# Which shear strain between [0001] and [1-100] gives YAlO3 (R-3c) the wanted band gap

The goal is the shear strain between [0001] and [1-100] that brings the band gap of YAlO3 (R-3c) to 7.034 eV, with a tolerance of 0.020 eV. The runs use HSE06@PBE in GPAW. The crystal structures come from a prior relaxation with PBEsol. For this question, the workflow performs runs at 0, +1.12, +2.25 and +3.38 % and at no intermediate setting.

At +2.25 %, the first calculation yields 6.861 eV.
Too low, and with only one run the right direction is unclear, so we probe 0 %, which returns 7.048 eV.
The target of 7.034 eV is met within the tolerance, so no further run is needed.
An interpolation between the runs places a value of exactly 7.034 eV near +0.17 %.